# A crystal of the required band gap among crystals that contain gallium

Using r2SCAN in GPAW, we calculated the band gap of one candidate at a time, looking among 11 crystals that contain gallium for a value of 5.951 eV within 0.200 eV. All crystal structures had been relaxed beforehand with PBEsol. The table below listed the candidates with their mean atomic mass, which was known before the search began.

```
candidate,mean atomic mass (u)
Zn2GaInNi4 (Pmmm),69
ScGaCu2O4 (C2/m),38
GaAgSe2 (I-42d),84
TaGa3 (I4/mmm),98
ScAl4Ga2InO12 (P1),30
VGaCo2 (Pm-3m),60
AlGa5P6 (Cm),47
Ga3SbAsP (P3m1),73
GaInP2 (Cm),62
Ga4PN3 (P-43m),44
Li3Al2GaO6 (C2/m),20
```

The choice was guided by earlier results for crystals that contain gallium: among them, a higher mean atomic mass mostly came with a smaller band gap. For the first candidate, Ga3SbAsP, the calculation gave 0.000 eV. Since the value was below the target, the search moved to a lower mean atomic mass with Li3Al2GaO6, at 20 u, which gave 6.037 eV. With the value inside the tolerance around the target of 5.951 eV, this crystal was the answer, found after two runs.